The goal is to find, among 10 crystals that contain scandium, a crystal whose Fermi velocity is 4.5 ×10⁵ m/s to within 0.1 ×10⁵ m/s. The Fermi velocity was computed with SCAN in VASP 6.6.1, candidate by candidate. Structural relaxation was done separately, with PBEsol, before any of these values were calculated.

These are the candidates, along with their mean atomic mass, which is already known:

| candidate | mean atomic mass (u) |
|---|---|
| Sc2ZnAl (P4/mmm) | 46 |
| LuScTe2 (R-3m) | 119 |
| ScTaGa2 (Pmmm) | 91 |
| YScTe2 (R-3m) | 97 |
| ScNbGa2 (Pmmm) | 69 |
| ScIn3 (Cu3Au type) | 97 |
| DyScTe2 (R-3m) | 116 |
| ScBi (rock salt) | 127 |
| ScTe (NiAs type) | 86 |
| ScVGa2 (Pmmm) | 59 |

The earlier results for crystals that contain scandium point to a trend: a higher mean atomic mass mostly goes along with a higher Fermi velocity. That's what guides the choice here.

I started with ScVGa2, which gives 3.3 ×10⁵ m/s. Since the result is below the target, I picked a crystal with a higher mean atomic mass, ScTaGa2 with 91 u, and got 4.6 ×10⁵ m/s. It's within the tolerance, so this is the one. Total: two runs.